Target formation energy of CoSn2 (I4/mcm) reached through the share of Sn replaced by Pb

At which share of Sn replaced by Pb does the formation energy of CoSn2 (I4/mcm) come to -0.14 eV/atom, within 0.02 eV/atom? This is determined with PBEsol in the unnamed plane-wave code. Calculations are available for 0, 25, 50, 75 and 100 % only.

Starting at 50 %, a value of 0.09 eV/atom is obtained. As the result is too high and its dependence on the setting is not yet known, 0 % is tried as a second point. It yields -0.14 eV/atom. This result lies within the tolerance, so no further runs are made.